Mean nearest-neighbour distance of Ba2TiPbO6 (P4/mmm) as a function of pressure

The task for Ba2TiPbO6 (P4/mmm) is to find the pressure that brings its mean nearest-neighbour distance to 2.1672 Å, within 0.0020 Å, using SevenNet-0 calculations in SevenNet 0.13.0. We can run at 0, 2.5, 5, 7.5 and 10 GPa, with nothing in between.

The search starts at 0 GPa, which gives 2.2100 Å.

Result too high at this point. It is known that pressure usually brings the atoms closer together. Following that, 2.5 GPa was tried and gave 2.1985 Å.

The target should fall at about 9.3 GPa, going by a straight line through the last two runs. 10 GPa is the nearest available choice and gives 2.1681 Å.

This meets the tolerance. Search finished.